The question is which strain along [0001] under uniaxial stress brings the mean nearest-neighbour distance of Al2Ga3As3N2 (R3m) to 2.191 Å within 0.001 Å. It is answered by runs with MACE-MPA-0 in MACE. The available settings are limited to -2.25, -1.5, -0.75 and 0 %.

A first calculation at 0 % yields 2.195 Å.
So far the value is too high. It is known that stretching a crystal usually moves its atoms apart. This points to -0.75 % as the next setting. The result is 2.191 Å.
This meets the target of 2.191 Å. The search took two runs.